Here the goal is a volume per atom of 21.880 Å³ for Zr2TiSe5S (Cm), within 0.100 Å³, and the setting to vary is pressure. All runs use r2SCAN+D3(BJ) in VASP. Settings other than 0, 1, 2 and 4 GPa could not be run, so only those values are covered.

I began at 1 GPa and got 23.196 Å³.
Here the physics helps: pressure lowers the volume per atom. With the current value too high, the search moves to 2 GPa, giving 22.667 Å³.
The last two results, joined by a straight line, hit the target at roughly 3.5 GPa. So next is 4 GPa, giving 21.833 Å³.
Close enough: the result is within tolerance, and three runs were needed in total.